Which of 11 crystals of space group Cmmm has a formation energy of −1.8669 eV/atom, within 0.0700 eV/atom? To find out, we run PBEsol calculations in Quantum ESPRESSO 7.5, one candidate per run. Each candidate comes with a known mean atomic mass:

| candidate | mean atomic mass (u) |
|---|---|
| SiGe2PbO8 | 42 |
| Zn4Ni3Ag | 68 |
| ZrHfSe4 | 98 |
| ZnCuF4 | 34 |
| Ta4CN3 | 97 |
| MnCrO4 | 28 |
| W2MoS8O | 61 |
| Al6CuPt3Ir2 | 100 |
| TaNb2N3 | 68 |
| Al3NiRu2 | 57 |
| WSi | 106 |

We can lean on earlier results here. For crystals of space group Cmmm, a higher mean atomic mass mostly comes with a higher formation energy.

The search opens with SiGe2PbO8, with a formation energy of −1.6758 eV/atom. The value is too high. A crystal with a lower mean atomic mass is taken next, ZnCuF4 (34 u), and gives −1.8629 eV/atom. This is the crystal that meets −1.8669 eV/atom, and we stop.